Goal: a mean nearest-neighbour distance of 2.6155 Å, within 0.0300 Å, among 13 crystals of space group P4mm. The mean nearest-neighbour distance comes from SevenNet-l3i5 calculations in SevenNet, one candidate at a time.

For all candidates the mean atomic mass is known in advance:

| candidate | mean atomic mass (u) |
|---|---|
| Al3NiPtRu | 73 |
| CaHf2PbO6 | 70 |
| CuAgIrRu | 116 |
| Ba2VAsN4 | 57 |
| TiCoAuMo | 100 |
| BaTiO3 | 47 |
| WMoSi3Ge | 73 |
| NaInO2 | 42 |
| Mg2TiSnO6 | 31 |
| Mg2HfTiO6 | 37 |
| HfPbO3 | 87 |
| Hf5Nb3C8 | 79 |
| Mn2FeNi | 56 |

Among crystals of space group P4mm, the mean atomic mass and the mean nearest-neighbour distance have mostly risen together in earlier results: where the mean atomic mass is higher, the mean nearest-neighbour distance is usually larger. The search uses this as a guide. The calculation for CaHf2PbO6, the first candidate, gives 2.1322 Å. Since the value is too low, a higher mean atomic mass is needed. CuAgIrRu has 116 u and gives 2.6795 Å. That is too high, so the next candidate should have a lower mean atomic mass: TiCoAuMo, with 100 u. It gives 2.6306 Å. That matches the target of 2.6155 Å, and the search stops after three runs.